Among 9 crystals that contain oxygen, a crystal with a band gap of 2.7 eV, within 0.3 eV, is sought. Each band gap comes from a DD-r2SCANH calculation in the unnamed code, done one candidate after another. Before these calculations, all structures were relaxed with HSE06+D3.

The mean atomic mass of each candidate is already known and is listed below.

```
candidate,mean atomic mass (u)
SeCO (R3m),35.7
H2C4NO (P2_1/c),10.0
CO2 (P4_2/mnm),14.7
CO2 (Pnma),14.7
CSO (R3m),20.0
CO2 (Cmce),14.7
H3C4O (P2_1/c),8.4
H15C14SO (P-1),7.5
CO2 (rutile),14.7
```

In earlier results for crystals that contain oxygen, crystals with a higher mean atomic mass mostly show a larger band gap, and the candidates are chosen accordingly.

Starting with SeCO, the band gap comes out as 7.4 eV. CSO follows, as its mean atomic mass of 20.0 u is lower and the last result was too high. The result is 8.6 eV. Contrary to the rule of thumb, the value for CSO is further from the target, so more than mean atomic mass matters. The search proceeds. H15C14SO follows, as its mean atomic mass of 7.5 u is lower and the last result was too high. The result is 2.8 eV. This matches the target of 2.7 eV within the tolerance, and after three runs the crystal sought has been found.